Strain along [001] under uniaxial stress as a control on the minimum optical phonon frequency of GeO2 (rutile)

For GeO2 (rutile), the goal is a minimum optical phonon frequency of 157 cm⁻¹ within 1 cm⁻¹, and the strain along [001] under uniaxial stress that gives it is sought through PBEsol calculations in VASP 6.6.1. Runs are possible at -1.5, -0.75, 0, +0.75 and +1.5 % only, so the answer has to be one of these settings.

At 0 %, the first run yields 151 cm⁻¹.

This is too low, and one run does not show which way to go, so a second run is made at +1.5 %. It gives 156 cm⁻¹.

That result lies close enough to 157 cm⁻¹, so no further run is needed.